This search asks which pressure gives AlN (wurtzite) a band gap of 4.18 eV, to within 0.02 eV. Each step is a PBEsol calculation in the unnamed plane-wave code. Each candidate setting must come from this list: -2, -1, 0, 0.9, 2.1, 4.5, 9, 15, 22.5 and 30 GPa.

A first calculation at 0 GPa yields 4.09 eV. The value falls short, but a single point gives no direction. A second run at 2.1 GPa yields 4.18 eV. That meets the target of 4.18 eV within the tolerance, so no further runs are needed.